At what strain along [001] under uniaxial stress does Tl3AsSe2S (Cm) have a minimum direct gap of 2.15 eV, within 0.01 eV? PBE0@PBE runs in GPAW are used to find out. Geometries were taken from PBE relaxations done before these calculations. The available settings are -1.6, -0.8, 0, +0.8 and +1.6 %, and nothing in between can be run.

Starting at +0.8 % yields 2.18 eV. Too high so far. With a single point the direction is unknown, so -0.8 % is tried next, giving 2.11 eV. From the last two runs, a linear estimate gives roughly +0.11 %. 0 % is the nearest setting on offer, and it yields 2.15 eV. Here the search ends, since the result is within the tolerance.